# Finding the biaxial strain in the (0001) plane that gives LiTaO3 (R3c) the wanted mean nearest-neighbour distance

At what biaxial strain in the (0001) plane does LiTaO3 (R3c) reach a mean nearest-neighbour distance of 1.985 Å, within 0.002 Å? To find out, I run calculations with PET-OMat-S in UPET. Runs are possible only at the following settings: 0, +1.2, +2.4 and +3.6 %.

First run: at 0 %, the value is 1.956 Å.

So far the result is too low. It is known that stretching a crystal usually moves its atoms apart. That points to +2.4 % as the next setting, and it gives 1.978 Å.

From the last two runs, a linear estimate gives +3.2 %. The closest setting available is +3.6 %, and it gives 1.990 Å.

Result: no suitable setting. +2.4 % and +3.6 % are adjacent, and the target of 1.985 Å falls between their values, though neither is within the tolerance. Of the two, +3.6 % is closer, giving 1.990 Å. Linear interpolation suggests the target would be met at about +3.1 %.